The question here is which of 16 crystals that contain indium has a Debye temperature of 242.2 K, within 10.0 K. I calculated the Debye temperature for one candidate at a time with PBEsol in Quantum ESPRESSO.

Below, each candidate is listed with its mean atomic mass, which is already known.

```
candidate     structure  mean atomic mass (u)
In3SbAsP             Cm                 95.35
CsInS2             R-3m                 77.96
InBr               Cmcm                 97.36
Ga2In4As3P3        P3m1                 76.37
Y3InAg2           P-3m1                 99.55
AlInCu2O4         P-3m1                 41.61
Ga2InSbAs2        I-4m2                 87.64
YAl2InN4            I-4                 39.21
ScInN2             P3m1                 46.95
InPd3        Cu3Au type                108.52
AlIn2N3            P3m1                 49.77
InTlAg2I4          I422                130.32
Y2InN3            P-3m1                 55.78
ScGa2InO6          P3m1                 39.52
AlInAsP            P3m1                 61.92
AlGaInP3           Imm2                 50.74
```

For crystals that contain indium, earlier results indicate that the Debye temperature is mostly lower where the mean atomic mass is higher. I chose the candidates accordingly.

I began with ScGa2InO6, which gave 468.7 K. As the result was above the target, the next candidate needed a higher mean atomic mass. Ga2InSbAs2, with 87.64 u, gave 268.3 K. I estimated the required mean atomic mass at about 93.91 u with a straight line through the last two points. In3SbAsP, at 95.35 u, was the closest match left and gave 235.2 K. That places the crystal within the tolerance, and the search among the candidates ended there.